The question addressed by these PET-OMAD-S calculations in UPET is at which pressure the volume per atom of MgS (rock salt) equals 16.39 Å³, within a tolerance of 0.10 Å³. Only the settings 0, 5, 10 and 15 GPa were available for the runs.

The search begins at 0 GPa, with a result of 17.35 Å³. At this point the result is too high. It is known that pressure lowers the volume per atom. This points the search toward 10 GPa, where the value is 15.59 Å³. From the last two runs, a linear estimate puts the target at about 5.5 GPa. The closest setting available is 5 GPa, and there the result is 16.40 Å³. That value is close enough to the target of 16.39 Å³, and no further runs are needed.

All runs are collected in the following table in the order in which they were carried out.

```
pressure (GPa)  volume per atom (Å³)
0                              17.35
10                             15.59
5                              16.40
```